# Picking one of the crystals that contain hafnium by its band gap

The target is a band gap of 1.608 eV, with a tolerance of 0.100 eV. There are 12 crystals that contain hafnium to choose from. We calculate them one at a time, with PBEsol in ABINIT.

Earlier calculations give the formation energy of each candidate. The table below lists these values.

| candidate | structure | formation energy (eV/atom) |
|---|---|---|
| HfO2 | P2_1/c | −3.631 |
| Sr3HfTiSnO9 | Amm2 | −2.983 |
| HfTiGe2O8 | C2/m | −2.513 |
| HfVSe4 | Pc | −0.818 |
| Zr2HfTiO8 | C2/m | −3.383 |
| HfTa3NbC5 | I4mm | −0.751 |
| Zr5HfN8 | R-3m | −1.686 |
| HfTa2Nb2N5 | I4mm | −1.337 |
| Hf3TiN4 | P4/mmm | −1.933 |
| Mg2HfSnO6 | P4/mmm | −2.101 |
| HfRu | CsCl type | −0.784 |
| Ba2HfTaO6 | Fm-3m | −3.210 |

The formation energy is a good guide here. For crystals that contain hafnium, earlier results show that a higher formation energy mostly means a smaller band gap. We choose candidates with this in mind.

Our first choice is HfTa3NbC5. For it we obtain 0.000 eV. The result is below what we want. We turn to Hf3TiN4, which has a lower formation energy of −1.933 eV/atom. Its calculation gives 0.000 eV. This falls short of the target. Next we look for a lower formation energy. We take Ba2HfTaO6, whose formation energy is −3.210 eV/atom. It yields 0.000 eV. This result is too low. So we pick a crystal with a lower formation energy. We choose HfO2, whose formation energy is −3.631 eV/atom. It gives 3.967 eV. A straight line through the last two results puts the target at a formation energy of about −3.381 eV/atom. Of the remaining candidates, Zr2HfTiO8 comes nearest (−3.383 eV/atom), and it gives 2.544 eV. This search ends without finding the wanted crystal. The results so far narrow the formation energy down to a range. The search rule narrows it in the same way. That range runs from −3.383 eV/atom to −3.210 eV/atom. No untried candidate has a formation energy inside it. The closest we came was Zr2HfTiO8, at 2.544 eV.